We want the density of HfGe3Pb5C3 (P3m1) to come to 9.20 g/cm³, within 0.06 g/cm³, by changing the pressure. Calculations with PET-OMAD-S in UPET show when it does. Keep in mind that runs can be done at 0, 2, 4 and 8 GPa and nowhere in between.

A first run at 2 GPa gives 9.39 g/cm³. The value is too high. Since pressure raises the density, the next setting to try is 0 GPa, which gives 9.09 g/cm³. Neither 0 GPa nor 2 GPa lands within the tolerance, although their results lie on either side of 9.20 g/cm³. Of the two, 0 GPa comes closest, with 9.09 g/cm³. Linear interpolation suggests the target would be met at about 0.7 GPa.